The task is to find the biaxial strain in its plane that brings the mean nearest-neighbour distance of OsReO6 (single layer) to 1.8380 Å, within 0.0010 Å. Each run is a PET-OMat-S calculation in UPET 0.3.1. Runs are available only at 0, +0.8, +1.6 and +3.2 %.

At 0 %, the first run yields 1.8266 Å.

So far the value is too low. We know that stretching a crystal usually moves its atoms apart. The search therefore moves to +1.6 %. The result is 1.8387 Å.

This falls within the tolerance. No further runs are needed.

Exactly 1.8380 Å would correspond to about +1.507 %, interpolated between the runs.